## Searching among crystals that contain nitrogen for a prescribed mean nearest-neighbour distance

Which of 16 crystals that contain nitrogen attains a mean nearest-neighbour distance of 2.1052 Å, within a tolerance of 0.0100 Å? Candidates are calculated in turn, at the PBEsol level in VASP.

The table below gives the mean atomic mass of each candidate, which is known in advance.

| candidate | mean atomic mass (u) |
|---|---|
| Ta3W3C2N (P3) | 125.8 |
| ScAl2InN4 (P4/mmm) | 33.7 |
| TiCrN2 (P-6m2) | 32.0 |
| ScIn5N6 (P31m) | 58.6 |
| Mg2TaBiN4 (I-4m2) | 61.8 |
| Al2Ga3N5 (Cm) | 33.3 |
| GaIn4As3N8 (P3m1) | 54.1 |
| Zr4Ti3N7 (C2/m) | 43.3 |
| Ge3Sn3P2N6 (P-6) | 51.4 |
| CaMg2C3N6 (C2/m) | 17.4 |
| Ni3Sn2IN (R3m) | 79.2 |
| AlGaAsN (P1) | 46.4 |
| ZrSn5N8 (F-43m) | 56.9 |
| GeSn2N4 (P2_1/m) | 52.3 |
| HfTiNbN3 (Cmcm) | 60.2 |
| Zr7HfN8 (C2/m) | 58.1 |

Among crystals that contain nitrogen, a higher mean atomic mass has generally gone together with a larger mean nearest-neighbour distance in earlier results. The search makes use of this. We begin with CaMg2C3N6, which gives 1.4931 Å. As the result falls short of the target, the next candidate should have a higher mean atomic mass. Ni3Sn2IN, with 79.2 u, yields 2.0974 Å. The result agrees with the target of 2.1052 Å to within the tolerance, so this crystal is the one required.